# Biaxial strain in the (0001) plane required for a given density of Li2ZnAg4Pb (R-3m)

For Li2ZnAg4Pb (R-3m), the biaxial strain in the (0001) plane is varied until the calculated density equals 8.510 g/cm³ within 0.010 g/cm³. All runs use PBE in GPAW 26.7.0. Calculations are available only at the following settings: -3.6, -2.4, -1.2 and 0 %.

At −1.2 %, the initial run gives 8.419 g/cm³. At this stage the result is too low. It is known that stretching a crystal usually lowers its density. The search therefore moves to −3.6 %, where the value is 8.544 g/cm³. Drawing a straight line through the two most recent results gives an estimate of about −2.9 %. At −2.4 %, the nearest setting available, the value is 8.515 g/cm³. The result is close enough to the target, and the search stops after three runs.